## A search among crystals of space group P3m1 for a crystal with a given shear modulus

The question is which of 11 crystals of space group P3m1 has a shear modulus of 22.84 GPa, within 4.00 GPa. We calculate the shear modulus for one candidate at a time, with PET-OMat-S in UPET 0.3.1.

We begin from values obtained in earlier calculations. The mean nearest-neighbour distance of each candidate is shown below.

```
candidate   mean nearest-neighbour distance (Å)
Si6Ge7Pb2C                               2.3793
AlCoCu                                   2.4877
CdGeBiN                                  2.2087
Al4PN3                                   1.9593
VGaC2                                    1.9228
Ge2SnPb                                  2.7260
ScInPN                                   2.2810
WSiN2                                    1.8233
AlGaBN3                                  1.7420
AlIn2N3                                  2.0352
TiVCrN3                                  2.0630
```

To guide the choice, we rely on a trend seen in earlier results for crystals of space group P3m1: where the mean nearest-neighbour distance is larger, the shear modulus is mostly lower.

1. We begin with ScInPN. Result: 29.45 GPa.
2. The result is above the target. We therefore choose a candidate with a larger mean nearest-neighbour distance, namely Si6Ge7Pb2C (2.3793 Å), and obtain 22.40 GPa.

This value matches the target of 22.84 GPa, so the crystal is the one sought, and we stop here.